# Crystals that contain gallium: picking a crystal by its effective electron mass

The task is to find, among 11 crystals that contain gallium, one with an effective electron mass of 0.29 mₑ, to within 0.01 mₑ. Each candidate needs its own PBE calculation in the unnamed plane-wave code.

The table below lists the band gap of each candidate, taken from earlier calculations.

```
candidate           band gap (eV)
Y4AlGaN6 (Cm)                1.73
AlGaIn2O6 (P-6m2)            1.64
AlGa3In3BN8 (Cm)             0.68
YGa5N6 (P3m1)                1.51
GaInHgTe4 (I-4)              0.61
Ga5InN6 (P3m1)               0.71
Ga2MoO6 (P4_2/mnm)           0.62
Al3Ga2InAs6 (P1)             0.74
Ga6P5N (P31m)                0.57
Al3Ga2BN6 (Cm)               3.25
Al3Ga2InN6 (P3m1)            1.27
```

The choice follows a trend from earlier results for crystals that contain gallium. Where the band gap is larger, the effective electron mass is mostly larger as well.

Ga6P5N comes first, with an effective electron mass of 0.11 mₑ.

That is too low, so the next candidate has a larger band gap: YGa5N6, with 1.51 eV. It gives 0.16 mₑ.

The value is too low. Next is Y4AlGaN6, whose band gap of 1.73 eV is larger, and the result is 0.29 mₑ.

That matches the target of 0.29 mₑ, and the search ends after three runs.